Question: at which share of Se replaced by S does the volume per atom of SnPbSe2 (P4/mmm) reach 26.085 Å³, within 0.100 Å³? Calculations with PBEsol in VASP 6.6.1 are used to find out. Calculations are limited to 0, 25, 50, 75 and 100 %.

Starting at 25 %, the calculation gives 26.796 Å³.

The value is above the target. To learn the direction, 75 % is tried next and gives 25.441 Å³.

The last two runs, joined by a straight line, put the target near 51 %. Next is 50 %, the nearest available, with 26.134 Å³.

Close enough to 26.085 Å³. Stopped after three runs.